Which share of Re replaced by Os brings the density of states near the Fermi level of Re (hcp) to 0.74 states/eV per atom, within 0.03 states/eV per atom, can be answered with PBEsol calculations in Quantum ESPRESSO 7.5, and that is what was done here. Only 0, 12.5, 50 and 87.5 % are available as settings for the runs.

A first calculation at 0 % comes out at 0.85 states/eV per atom. The first run used the setting at the very end of the range, and its result was too high, so the search continued with the settings on the only side left, beginning with 50 %. It gave 0.66 states/eV per atom. A linear estimate from the last two results points to roughly 29 %. Running at 12.5 %, the nearest setting to that, gives 0.79 states/eV per atom. Since 12.5 % and 50 % are neighbours and their results fall on either side of 0.74 states/eV per atom, there is no setting left between them to try. Neither is within the tolerance, so the best we can report is 12.5 % with 0.79 states/eV per atom, along with a linear estimate of about 27 % for where the target would be reached.